Target minimum direct gap: a search over films with (10-10) faces that contain arsenic

This section looks for a minimum direct gap of 1.606 eV among 11 films with (10-10) faces that contain arsenic, with a tolerance of 0.030 eV. Calculations use PBE in the unnamed code and are done one by one. The table below lists the mean nearest-neighbour distance of each candidate from earlier calculations.

```
candidate             crystal structure    film  mean nearest-neighbour distance (Å)
In6Sb3AsP2(10-10)                  P31m   6.7 Å                                 2.65
Al6As5P(10-10)                     P31m  18.1 Å                                 2.43
In6SbAs2P3(10-10)                  P31m  13.0 Å                                 2.60
AlAs(10-10)                    wurtzite  13.9 Å                                 2.45
Al5GaAs6(10-10)                    P31m  18.2 Å                                 2.46
CaLiAs(10-10)                     P-62m  18.6 Å                                 2.80
Ga5InAs3P3(10-10)                  P31m   6.0 Å                                 2.40
GaAs(10-10)                    wurtzite  10.5 Å                                 2.45
Ga6Sb3AsP2(10-10)                  P31m   6.2 Å                                 2.45
AlGa2In3As3P3(10-10)               P31m  12.3 Å                                 2.46
Al3In3Sb2AsP3(10-10)               P31m   6.3 Å                                 2.50
```

For films with (10-10) faces that contain arsenic, a larger mean nearest-neighbour distance mostly goes with a smaller minimum direct gap. The choice of candidate follows this. AlGa2In3As3P3(10-10) is calculated first. The minimum direct gap is 1.015 eV. The value is below the target, so we pick a smaller mean nearest-neighbour distance. Al6As5P(10-10) has 2.43 Å and gives 1.669 eV. Too high. Next is AlAs(10-10), whose mean nearest-neighbour distance is larger at 2.45 Å. The result is 1.617 eV. This is the crystal sought. The search ends after three runs.